The question is which of 10 crystals that contain nitrogen has a volume per atom of 8.7 Å³. A tolerance of 0.3 Å³ is allowed. Each candidate is calculated one at a time with PBE+D3(BJ) in CP2K. The mean atomic mass is known for all candidates. The table gives it.

```
candidate,mean atomic mass (u)
AlP3N4 (Pmm2),21.99
Al4In4P7N (Cm),49.88
AlGaIn2N4 (R3m),47.80
Ge3N4 (Fd-3m),39.13
AlN (WC type),20.49
Al2GaB3P3N3 (P31m),24.25
Ga3As2N (I-4m2),62.17
Al4GaInN6 (Cm),31.38
LuN (rock salt),94.49
LuAgNF (R3m),78.96
```

The choice rests on earlier results for crystals that contain nitrogen. There, a higher mean atomic mass mostly comes with a larger volume per atom.

Ge3N4 is calculated first. Its volume per atom is 10.2 Å³.

The value is too high. We choose Al4GaInN6, whose mean atomic mass is lower, at 31.38 u. It returns 11.4 Å³.

Al4GaInN6 did not behave as expected. Its value moved away from the target. The mean atomic mass alone does not decide the result. We continue. We need to come down, so we choose AlN, whose mean atomic mass is lower, at 20.49 u. This gives 8.8 Å³.

This crystal is the one we were looking for. The search ends.